Using VASP 6.6.1 with PBEsol, I looked for the strain along [001] under uniaxial stress at which the volume per atom of GaIn3P4 (Cm) came to 24.119 Å³, allowing a deviation of 0.010 Å³. Only the settings -1, -0.5, 0, +0.5 and +1 % were available for runs, so I could not check anything in between.

Starting at 0 %, I got 23.998 Å³. With the result too low, I used the fact that stretching a crystal usually gives it more volume to pick the side of the next step. +0.5 % gave 24.056 Å³.

From a linear estimate based on the last two runs, the target lay at about +1.04 %. I used +1 %, the nearest setting available, and got 24.113 Å³. That matched the target of 24.119 Å³ within the tolerance, so I stopped.